**Which biaxial strain in the (11-20) plane gives Li3P (P6_3/mmc) the transverse speed of sound we want?**

At which biaxial strain in the (11-20) plane does the transverse speed of sound of Li3P (P6_3/mmc) reach 4.830 km/s, within 0.005 km/s? I answer this with PBEsol calculations in Quantum ESPRESSO. For this exercise, runs are possible at 0, +0.5, +1 and +1.5 % only.

My first run, at +1.5 %, gives 4.762 km/s. Too low on the first run, at a setting that cannot be pushed further: so the remaining candidates all lie on one side. The next run uses +0.5 % and gives 4.833 km/s. This is within the tolerance of the target, so I stop here after two runs. Exactly 4.830 km/s would lie at about +0.542 %, interpolating between the runs.